We look for a crystal with an ionisation energy of 4.7 eV, give or take 0.1 eV, among 9 films that contain aluminium. Each candidate is calculated in turn with PBEsol+D3(BJ) in VASP. We took the structures as relaxed with PBEsol and did not relax them again.

The candidates and their band gap, as known from earlier calculations, are these:

\begin{tabular}{lrrr}
\hline
candidate & crystal structure & film & band gap (eV) \\
\hline
AlGaInP3(11-20) & P3m1 & 7.9 Å & 1.27 \\
AlN(10-10) & wurtzite & 13.5 Å & 2.70 \\
AlGa3In2As6(10-10) & P31m & 18.4 Å & 0.68 \\
Al3InSb3As(11-20) & R3m & 17.3 Å & 0.44 \\
Al2Ga2In2Sb3As3(10-10) & – & 7 Å, Sb at the surface & 0.15 \\
AlGaInAs3(10-10) & – & 7 Å, As at the surface & 0.88 \\
AlGaAsN(11-20) & P3m1 & 10.6 Å & 0.30 \\
GaAlAs2(010) & Pmc2\_1 & 13.8 Å & 1.18 \\
AlBN2(11-20) & P3m1 & 8.6 Å & 2.72 \\
\hline
\end{tabular}

For films that contain aluminium, earlier calculations show that the ionisation energy is mostly higher where the band gap is larger. We made use of this trend when choosing candidates. First we calculate AlGaInP3(11-20) and obtain 5.5 eV. Since the value is too high, the next choice is Al2Ga2In2Sb3As3(10-10), with a smaller band gap of 0.15 eV. Its result is 4.1 eV. A straight-line estimate through the latest two results gives a band gap of about 0.63 eV. Of the candidates not yet calculated, AlGa3In2As6(10-10) lies nearest, at 0.68 eV, and yields 4.9 eV. A linear estimate from the last two results gives a band gap of about 0.55 eV. The closest remaining candidate is Al3InSb3As(11-20), at 0.44 eV. It gives 4.7 eV. The result for Al3InSb3As(11-20) is 4.7 eV, close enough to 4.7 eV. That ends the search after four runs.